The question addressed here is which thickness of a film with (001) faces brings the electron affinity of LaAs (rock salt) to 3.38 eV, to within 0.02 eV, and it is answered by a series of r2SCAN calculations with VASP. Only the settings 6.2, 9.3, 12.4 and 15.5 Å are admissible in the runs, which means that the search proceeds over these values alone.

The first run, at 9.3 Å, gives 3.64 eV. Since the value is too high and a single point cannot indicate which way to proceed, a second run at 6.2 Å follows. It gives 3.38 eV. This lies within the tolerance around the target of 3.38 eV, so the search ends here after two runs.